The task is to find which of 11 crystals of three elements has an elastic constant C33 of 341.20 GPa, within 10.00 GPa. We calculate the elastic constant C33 one candidate at a time with SevenNet-0 in SevenNet 0.13.0. The table below lists the mean nearest-neighbour distance of each candidate from earlier calculations.

| candidate | structure | mean nearest-neighbour distance (Å) |
|---|---|---|
| Zr3CN2 | P-3m1 | 2.3110 |
| Fe2Co5Cu3 | P3m1 | 2.4630 |
| Ba4CaO5 | I4/mmm | 2.5626 |
| EuNb2O6 | P4/mmm | 2.0744 |
| Ti2Si3C5 | P3m1 | 1.9284 |
| LuPtBi | P4_2/mmc | 2.9132 |
| Ga2Ni2Sn | P4/mbm | 2.5881 |
| La5YO9 | P3m1 | 2.4046 |
| In3SbO6 | R3 | 2.1779 |
| Ba4SrO5 | I4/mmm | 2.6764 |
| Si3Ge3N8 | R3 | 1.7743 |

Earlier results for crystals of three elements show that a larger mean nearest-neighbour distance mostly goes with a lower elastic constant C33. This guides the choice of the next candidate.

1. The search begins with La5YO9. Its elastic constant C33 comes out at 127.73 GPa.
2. The value undershoots, so we select Si3Ge3N8, whose mean nearest-neighbour distance of 1.7743 Å is smaller. This gives 431.73 GPa.
3. A straight line through the last two results puts the target at a mean nearest-neighbour distance of about 1.9620 Å. The closest remaining candidate is Ti2Si3C5, at 1.9284 Å, and it gives 383.35 GPa.
4. A linear estimate places the target at about 2.0627 Å in mean nearest-neighbour distance, so we run EuNb2O6, whose mean nearest-neighbour distance of 2.0744 Å is nearest. The result is 335.51 GPa.

The result lies within the tolerance, so this is the crystal we look for, found after four runs.